The aim of this search is the biaxial strain in the (010) plane that brings the mean nearest-neighbour distance of GaIn4Sb2As3 (Cm) to 2.6011 Å within 0.0020 Å. All runs use PET-OMAD-S+D3(BJ) in UPET. I can only run calculations at the following settings: -1.6, -0.8, 0, +0.8 and +1.6 %.

At 0 % I get 2.5820 Å. The value so far was too low. Since stretching a crystal usually moves its atoms apart, I moved to +0.8 %, on the side this points to, and obtained 2.5914 Å.

The linear estimate from the last two runs is about +1.63 %. At +1.6 %, the nearest setting I can use, the result is 2.6003 Å. This is within the tolerance, so I stopped the search after three runs.

The table below lists all the runs I have described so far, in the order I made them.

```
strain (%)  mean nearest-neighbour distance (Å)
0                                        2.5820
0.8                                      2.5914
1.6                                      2.6003
```